The aim is to find which of 9 crystals that contain niobium has a volume per atom of 11.5 Å³, within 0.2 Å³. The volume per atom is calculated with r2SCAN in the unnamed code, one candidate at a time.

For all candidates, the mean atomic mass is known beforehand:

```
candidate      structure  mean atomic mass (u)
NbAlWC             P-6m2                 78.93
Ta3NbSe8            C2/m                105.63
Nb2V2WMo            C2/m                 94.58
Ti2TaNbC4         P4/mmm                 52.20
NbMnO4              P2/c                 35.31
ZrHfTa4Nb6N12         Cm                 71.63
HfNbCN               R3m                 74.35
Zr2Hf2TaNbN6        Amm2                 74.78
NbSiC2             P-4m2                 36.25
```

Among crystals that contain niobium, a higher mean atomic mass has mostly gone with a larger volume per atom in earlier results. The search uses this as a guide.

1. We start with ZrHfTa4Nb6N12, which gives 10.8 Å³.
2. Since the value falls short of the target, Zr2Hf2TaNbN6 follows, with a higher mean atomic mass (74.78 u) and a result of 11.5 Å³.

The result meets the target of 11.5 Å³ within tolerance, and the search ends with this crystal after two runs.